We require a crystal, from 12 films that contain tantalum, whose density of states near the Fermi level is 0.59 states/eV per atom (tolerance 0.03 states/eV per atom). Each candidate is calculated in turn with VASP at the LDA level. The table below lists the mean nearest-neighbour distance of every candidate, as obtained in earlier calculations.

```
candidate       crystal structure                    film  mean nearest-neighbour distance (Å)
TaAl2Ni(100)                I-4m2                   9.4 Å                               2.5332
Ti2TaSi6(100)                   –  7 Å, Ta at the surface                               2.4521
TaN(11-20)                      –  7 Å, Ta at the surface                               2.1214
Ta2NbCN2(010)                Amm2                   4.6 Å                               2.0063
TiTaNbMo3(010)               Cmm2                   9.1 Å                               2.6764
Hf2Ta3(001)                  C2/m                   8.7 Å                               2.7443
TaNbAsP(100)                 Imm2                  10.0 Å                               2.4759
TiTaSi4(010)               P2_1/m                   3.6 Å                               2.4360
TaMoC2(11-20)               P-6m2                   8.8 Å                               2.1016
TaW5(100)                    P2/m                   8.2 Å                               2.5800
TiTaW2(010)                  Cmm2                   4.5 Å                               2.6037
TaWN2(11-20)                 P3m1                   7.5 Å                               1.9855
```

For films that contain tantalum, previous results indicate that the density of states near the Fermi level is mostly higher where the mean nearest-neighbour distance is larger. The choice of the next candidate follows this trend. TaAl2Ni(100) was calculated first and gives 0.72 states/eV per atom. Being too high, this points towards a smaller mean nearest-neighbour distance. The candidate TiTaSi4(010), with a mean nearest-neighbour distance of 2.4360 Å, gives 0.59 states/eV per atom. That identifies the crystal sought. The search is complete after two runs.